Which of 11 crystals that contain beryllium has a density of 3.556 g/cm³, within 0.100 g/cm³? The density is calculated with PBE in VASP 6.6.1, one candidate at a time. For all candidates the mean atomic mass is known and listed below.

```
candidate,mean atomic mass (u)
Be2Se (F-43m),32
Be3As2 (R-3m),35
BeTe (P4_2/mnm),68
ErBe (CsCl type),88
Be2Se3 (Imm2),51
Be2SbP3 (Cmm2),39
Mg2BeS3 (P-3m1),26
Be3CdSe4 (I-42m),57
BeCdS4 (I-4m2),42
ZnBe4Se (Cmmm),30
ZnBe2Te5 (I4/mmm),90
```

Among crystals that contain beryllium, those with a higher mean atomic mass have mostly had a higher density in earlier results, and the search uses this. The first candidate is Be2Se3, with a density of 4.375 g/cm³. This is too high, so the next candidate has a lower mean atomic mass: Be2SbP3, with 39 u. It gives 2.416 g/cm³. Drawing a straight line through the two most recent results points to a mean atomic mass of roughly 46 u. Among the candidates left, BeCdS4 lies closest, at 42 u, and its calculation returned 3.590 g/cm³. The result is within the tolerance. This crystal is the one sought, found after three runs.